Which of 8 crystals of space group P6_3mc has a longitudinal speed of sound of 3.364 km/s, within 0.090 km/s? Candidates are run in turn with PET-OMAD-S in UPET.

Starting point: volume per atom per candidate, from earlier calculations.

```
candidate  volume per atom (Å³)
Mg2Pd3O8                  11.07
NaSnAs                    26.84
HgZnTe2                   31.23
KSnBi                     37.62
CdHgS2                    25.02
KGeSb                     31.25
TaGaC2                    13.37
MgHgS2                    23.86
```

The choice of candidates follows a trend seen earlier for crystals of space group P6_3mc. Where the volume per atom is larger, the longitudinal speed of sound is mostly lower. TaGaC2 is calculated first and gives 5.353 km/s. The result is too high. HgZnTe2, with a larger volume per atom (31.23 Å³), follows and gives 3.028 km/s. A straight line through the two latest points meets the target near a volume per atom of 28.65 Å³, so NaSnAs (26.84 Å³) is chosen. Result: 3.314 km/s. The value agrees with 3.364 km/s within tolerance, which identifies this crystal as the one being searched for.